The target is a volume per atom of 19.6 Å³ ± 0.1 Å³ for Si (diamond). The biaxial strain in the (111) plane is varied, and each setting is evaluated with PET-MAD-S 1.6 in UPET 0.3.1. Calculations are available only at -2, -1, 0, +1 and +2 %.

At 0 %, the first calculation yielded 20.2 Å³.
As the result is too high and stretching a crystal usually gives it more volume, the search was moved accordingly. With -1 %, 19.9 Å³ was obtained.
A straight line through the last two runs reaches the target at about -2.0 %. The nearest available setting, -2 %, gave 19.6 Å³.
This lies within the tolerance, and the search was completed.